Calculations with PBE in ABINIT are used to find the biaxial strain in the (001) plane at which the minimum direct gap of SiGeSn2O8 (Cmmm) equals 0.947 eV to within 0.020 eV. Only 0, +1.5, +3 and +4.5 % are available as settings for the runs.

Starting at 0 %, the result is 1.095 eV. Setting +1.5 % was chosen next. The first run, at the end of the available range, had given a value above the target, which leaves only settings on one side. The run with +1.5 % gives 0.939 eV. This agrees with the target within tolerance, which ends the search.